### Finding the strain along [001] under uniaxial stress at which Ca (fcc) reaches the wanted mean nearest-neighbour distance

Using PBE in VASP 6.6.1, we search for the strain along [001] under uniaxial stress at which the mean nearest-neighbour distance of Ca (fcc) equals 3.8924 Å within 0.0020 Å. At present, runs can be done only at -3, -2, -1 and 0 %.

At 0 %, the first run gives 3.9087 Å.
It is known that stretching a crystal usually moves its atoms apart. With the value too high, the next setting is -1 %, and it gives 3.8977 Å.
Still short of the target after a step in the right direction. The next run, at -3 %, gives 3.8774 Å.
Between -3 % and -1 % lies the target, so we run at -2 %. It gives 3.8873 Å.
Outcome: no suitable setting. The results for the neighbours -2 % and -1 % enclose 3.8924 Å, both outside the tolerance. -2 % is closest, giving 3.8873 Å. The line through both results meets the target at roughly -1.5 %.